## Finding the biaxial strain in the (0001) plane that gives LiTaO3 (R3c) a target strain normal to the plane

For LiTaO3 (R3c) we ask which biaxial strain in the (0001) plane gives a strain normal to the plane of 1.5 % within 0.1 %. The answer comes from a series of PET-OMat-S calculations carried out in UPET. Only -2.4, -1.2, +1.2 and +2.4 % can be chosen as settings for a run.

At +2.4 %, the starting point, the result is -1.4 %. The value so far is too low. Since a crystal that is stretched in a plane usually gets thinner across it, the next run uses -1.2 %, which gives 0.7 %. Fitting a straight line through the last two results gives about -2.6 %. The next run is at -2.4 %, as close as we can get, and it gives 1.5 %. This matches the target of 1.5 % within the tolerance, so the search stops after three runs.